Task: find the biaxial strain in the (100) plane at which Co3NiCu4 (C2) has a mean nearest-neighbour distance of 2.487 Å ± 0.001 Å, using MACE-MPA-0 in MACE 0.3.16. Calculations are limited to the settings -1, -0.5, 0, +0.5 and +1 %.

The run at 0 % comes first and returns 2.507 Å. The value so far is too high. Since stretching a crystal usually moves its atoms apart, the next setting is -0.5 %, which gives 2.499 Å. A straight line through the last two results points to roughly -1.25 %. We take -1 %, the nearest setting available, and get 2.487 Å. The result is close enough to 2.487 Å, and the search ends here.